### Search among crystals that contain cadmium for a crystal with a set effective hole mass

The question addressed is which of 16 crystals that contain cadmium has an effective hole mass of 0.17 mₑ, within 0.04 mₑ. The effective hole mass is calculated one candidate at a time with LDA in CP2K 2026.2. Values of minimum direct gap from earlier calculations are given below for each candidate.

```json
[
  {"candidate": "CdHgI4", "structure": "P-4m2", "minimum direct gap (eV)": 1.4},
  {"candidate": "MgCdSe2", "structure": "P-4m2", "minimum direct gap (eV)": 1.3},
  {"candidate": "Cd3SnBr8", "structure": "P-6m2", "minimum direct gap (eV)": 1.8},
  {"candidate": "MgCdO2", "structure": "P4/nmm", "minimum direct gap (eV)": 1.5},
  {"candidate": "MgCd3HgS5", "structure": "R3m", "minimum direct gap (eV)": 0.5},
  {"candidate": "ZnCd2HgTe4", "structure": "Pm", "minimum direct gap (eV)": 0.4},
  {"candidate": "Mg6CdTe4Se3", "structure": "R3m", "minimum direct gap (eV)": 1.1},
  {"candidate": "ZnCdHgTe3", "structure": "Imm2", "minimum direct gap (eV)": 0.3},
  {"candidate": "MgCd2S3", "structure": "P6_3mc", "minimum direct gap (eV)": 1.4},
  {"candidate": "ZnCdTe2", "structure": "R3m", "minimum direct gap (eV)": 0.8},
  {"candidate": "Mg2ZnCdSeS3", "structure": "Cm", "minimum direct gap (eV)": 1.8},
  {"candidate": "Zn3CdSeS3", "structure": "P3m1", "minimum direct gap (eV)": 1.2},
  {"candidate": "Cd5HgS6", "structure": "P3m1", "minimum direct gap (eV)": 0.5},
  {"candidate": "CdTe", "structure": "wurtzite", "minimum direct gap (eV)": 0.7},
  {"candidate": "ZnCd3Te2Se2", "structure": "Cm", "minimum direct gap (eV)": 0.4},
  {"candidate": "CdH2O2", "structure": "P-3m1", "minimum direct gap (eV)": 1.9}
]
```

For crystals that contain cadmium, it is known from earlier results that a larger minimum direct gap mostly goes with a larger effective hole mass. Candidates are chosen with this in mind.

A first calculation was made for MgCdO2, giving 0.70 mₑ.

The last result lies above the target, which points to a crystal with a smaller minimum direct gap. CdTe, at 0.7 eV, produces 0.16 mₑ.

The result matches the target, 0.17 mₑ, and this crystal is accepted. The search is completed after two runs.